So, for SiGe (P3m1): which pressure brings its mean nearest-neighbour distance to 2.385 Å, to within 0.002 Å? We'll work it out with Tersoff, using LAMMPS. The runs are limited to 0, 1.5, 3, 4.5 and 6 GPa, with nothing in between.

The first run, at 3 GPa, gives 2.374 Å.

We know that pressure usually brings the atoms closer together. With the current value too low, the sensible next step is 0 GPa, and that gives 2.400 Å.

The linear estimate from the last two runs puts the target at about 1.7 GPa. At 1.5 GPa, the nearest option, we get 2.386 Å.

So we're within the tolerance, and that ends the search.